At what pressure does the Fermi velocity of ZnPbSeS (P4/mmm) come to 7.636 ×10⁵ m/s, within 0.040 ×10⁵ m/s? This is settled by calculations with PBE in GPAW 26.7.0. Calculations are available only at 0, 2, 4 and 6 GPa.

At 0 GPa, the first run yields 6.835 ×10⁵ m/s. The value from the first run, made at an extreme setting, lies below the target. With the search thus confined to one side, 2 GPa follows and gives 7.144 ×10⁵ m/s. A linear estimate from the last two runs puts the target near 5.2 GPa. The closest setting available is 6 GPa, which gives 7.621 ×10⁵ m/s. This falls within the tolerance, which concludes the search.